### Matching a required shear modulus within crystals of space group P3m1

We calculate the shear modulus of 12 crystals of space group P3m1 one by one with PET-OMAD-S in UPET 0.3.1 until one lands within 6.0 GPa of 43.6 GPa.

We already know the volume per atom of each candidate from earlier calculations, listed here.

| candidate | volume per atom (Å³) |
|---|---|
| Si3Ge3PbC | 20.463 |
| Ga5InSbAs5 | 24.577 |
| Si4GeC | 16.955 |
| Hg6Te3Se2S | 31.090 |
| Mg3Zn3TeS5 | 22.339 |
| ZrNb2Mo3N6 | 10.415 |
| TaWMoAs3 | 16.202 |
| BeGeBi2 | 27.647 |
| Ga5BP2N4 | 12.701 |
| MgZnCd4Te4Se2 | 30.772 |
| HfVWC3 | 10.346 |
| Si3Ge9Sn4 | 24.986 |

Earlier results for crystals of space group P3m1 show that a larger volume per atom mostly goes with a lower shear modulus. This guides the choice of the next candidate.

1. The first candidate is Mg3Zn3TeS5, with a shear modulus of 20.6 GPa.
2. That is too low, so the next candidate has a smaller volume per atom: Si3Ge3PbC, at 20.463 Å³. It gives 44.9 GPa.

The result lies within the tolerance, so this is the crystal we look for, found after two runs.